## Reaching a chosen maximum zone-centre phonon frequency without LO shift in SiGe5 (Imm2) by adjusting biaxial strain in the (001) plane

For SiGe5 (Imm2), we search for the biaxial strain in the (001) plane that yields a maximum zone-centre phonon frequency without LO shift of 382 cm⁻¹, allowing a deviation of 1 cm⁻¹. Each trial is a calculation with PBEsol in GPAW. In answering it, we can draw only on calculations at -0.5, 0, +0.5 and +1 %, the settings at which runs are possible.

We begin at 0 %, where the calculation yields 388 cm⁻¹. So far the value is above the target. To learn which way to go, we make a second run at +0.5 %, and it returns 385 cm⁻¹. The linear estimate based on the two most recent runs is about +1.00 %. Since +1 % is the nearest setting available, we calculate there and find 382 cm⁻¹. This meets the target of 382 cm⁻¹ within the tolerance, and so the search is finished.